**Choice of biaxial strain in the (10-10) plane for a required density in MnFe2 (CdI2 type)**

The density of MnFe2 (CdI2 type) depends on the biaxial strain in the (10-10) plane. Target: 8.233 g/cm³, tolerance 0.010 g/cm³. Each run is a PBE calculation in GPAW. The calculations cover -1.5, -0.75, 0, +0.75 and +1.5 %. No other settings are available.

Start at +0.75 %. Result: 8.091 g/cm³. The value so far is too low. Since stretching a crystal usually lowers its density, the next setting is 0 %. It gives 8.165 g/cm³. The last two points, joined by a straight line, hit the target near −0.69 %. Next run: −0.75 %. Result: 8.238 g/cm³. The target was 8.233 g/cm³. This result is within the tolerance, so the search stops.